Task: find which of 11 crystals of space group Pm has a mean nearest-neighbour distance of 2.641 Å, within 0.030 Å. The mean nearest-neighbour distance is calculated for one candidate at a time with PBE in GPAW 26.7.0. Values of mean atomic mass, available for all candidates, are given in the following table.

| candidate | mean atomic mass (u) |
|---|---|
| NiPtSiGe | 88.6 |
| MgPt3N3F3 | 70.9 |
| AlGa3Bi2As2 | 100.5 |
| Ir4Si3Ge | 115.7 |
| Al2GaSb2As | 73.7 |
| SiGeSn2O8 | 38.8 |
| HfTiSe4 | 90.4 |
| FeCo2NiB4 | 34.5 |
| TaNbN2 | 75.5 |
| AlIn3Sb4 | 107.3 |
| ZrPt3Si2Ge2 | 109.7 |

Among crystals of space group Pm, a higher mean atomic mass has mostly gone with a larger mean nearest-neighbour distance in earlier results, and the search uses this to choose the next candidate.

First candidate: FeCo2NiB4. Calculated mean nearest-neighbour distance: 1.960 Å. The result is too low. HfTiSe4, with a higher mean atomic mass (90.4 u), follows and gives 2.629 Å. The search ends here with this crystal. Total: two runs.